Calculations with PBEsol in the unnamed code are used to find which of 12 crystals that contain silicon reaches a volume per atom of 26.993 Å³, within 0.400 Å³. We go through the candidates one by one.

The mean atomic mass is already known for every candidate. It is listed below.

```
candidate,structure,mean atomic mass (u)
ZrAlSiC,P4/mmm,39.6
ZrSiO4,P4/mmm,30.6
La4MnFe3Si4,I-42m,74.2
Ta2Co4Si3Ge,Amm2,75.5
Ti2Al3Si,Amm2,34.1
Si3Pb2,Cm,99.7
NbCoSi2,P4/mmm,52.0
YScSi2O7,C2,27.5
Ni5SiAs,P4/mmm,56.6
Co2PtSi6,P-3m1,53.5
Cd2SiGeAsP3,P1,61.7
Mn4Si3Ge,R3,47.1
```

A trend from earlier results guides the choice. Among crystals that contain silicon, those whose mean atomic mass is higher mostly have a volume per atom that is larger. First in line is La4MnFe3Si4. The calculated volume per atom is 19.311 Å³. The value is below the target. We therefore choose Si3Pb2, which has a higher mean atomic mass of 99.7 u, and obtain 27.138 Å³. The result lies within the tolerance, so we have found the crystal we wanted after two runs.